Calculations with HSE06@PBE in GPAW 26.7.0 were run on one candidate at a time to find which of 16 crystals that contain barium had a minimum direct gap of 3.3 eV, within 0.1 eV. Structural relaxation had been done earlier with PBE, and those structures were used as input.

The table below gives the known mean atomic mass of each candidate.

| candidate | structure | mean atomic mass (u) |
|---|---|---|
| Ba2H3NO6 | P-62m | 32.3 |
| Ba2ZnHgO4 | P2 | 75.6 |
| Ba2MgB6O12 | R-3 | 26.5 |
| Ba2CdB6O12 | R-3 | 30.7 |
| Ba2O3 | I4_1md | 64.5 |
| BaSnO3 | R32 | 60.8 |
| BaSrSO | P4/mmm | 68.3 |
| Ba4SrZr5O15 | Cmmm | 53.3 |
| BaAg2S2 | P-3m1 | 83.4 |
| BaCaO2 | P4/mmm | 52.4 |
| BaSrTeO | P4/mmm | 92.1 |
| Ba2ZrO4 | I4/mmm | 61.4 |
| BaSe | rock salt | 108.2 |
| Ba2ZrHfO6 | Fm-3m | 64.0 |
| BaNbAsO6 | P312 | 44.6 |
| BaC2 | C2/c | 53.8 |

Candidates were picked using a trend seen in earlier results for crystals that contain barium, where those with a higher mean atomic mass mostly showed a smaller minimum direct gap.

The search began with BaSrTeO, whose minimum direct gap came out as 2.7 eV. The value was too low. The search moved to a lower mean atomic mass with BaAg2S2 (83.4 u), which gave 1.9 eV. With BaAg2S2, the value went the wrong way despite the rule of thumb, so mean atomic mass was not the only factor. The search was continued. Since the last result fell short of the target, Ba2ZrO4 was tried next, as its mean atomic mass of 61.4 u was lower. It gave 5.1 eV. A straight line through the last two results gave about 73.8 u for the mean atomic mass at the target. The candidate left closest to this was Ba2ZnHgO4, at 75.6 u, and it gave 3.0 eV. A straight line through the last two results put the target at a mean atomic mass of about 73.6 u. Of the remaining candidates, BaSrSO came nearest, with 68.3 u, and it gave 3.3 eV. This crystal was within the tolerance of the target, and the search ended after five runs.